## Finding the biaxial strain in the (100) plane that gives NbMo (Cmmm) a target mean nearest-neighbour distance

Goal of this workflow: a mean nearest-neighbour distance of 2.785 Å (within 0.003 Å) for NbMo (Cmmm), reached by adjusting the biaxial strain in the (100) plane. Each run is a PBE calculation in SIESTA. The set of settings that can be run is fixed to -1.5, 0, +1.5 and +3 %.

At +1.5 %, the first calculation comes out at 2.801 Å. The current result is too high. It is known that stretching a crystal usually moves its atoms apart, so the search continues with 0 %. This gives 2.784 Å. Since the value is within the tolerance, the workflow stops at this point. Interpolated between runs, the setting for exactly 2.785 Å comes to about +0.09 %.